Tuning the strain normal to the plane of ScZnAlO4 (R3m) through the biaxial strain in the (0001) plane

The question is at what biaxial strain in the (0001) plane the strain normal to the plane of ScZnAlO4 (R3m) equals -2.047 %, give or take 0.200 %. Each run is a rigid-ion Morse calculation in LAMMPS 22 Jul 2025. The available settings are -2, -1, +1 and +2 %, and no others.

Run one is at -2 % and yields 2.087 %. The value so far is too high. Since a crystal that is stretched in a plane usually gets thinner across it, the next setting to try is -1 %. It gives 1.040 %.

The last two runs, joined by a straight line, point to about +1.9 %. So the next run is at +2 %, the nearest setting available, and it gives -2.038 %. Close enough to the target of -2.047 %. The search ends after three runs.